A strain normal to the plane of 0.40 %, within 0.09 %, is targeted for ZrSe2 (R-3m) by varying the biaxial strain in the (0001) plane. All runs were made in VASP with optB88-vdW. Only a fixed set of settings can be used for the runs, namely -1.5, -0.75, +0.75 and +1.5 %.

At +0.75 %, a value of -0.44 % is obtained. The value so far is too low. Since a crystal that is stretched in a plane usually gets thinner across it, the next run uses -0.75 %, which gives 0.43 %. That lies within the tolerance, and no further runs were needed. Interpolating between the runs, a value of exactly 0.40 % is estimated at about -0.698 %.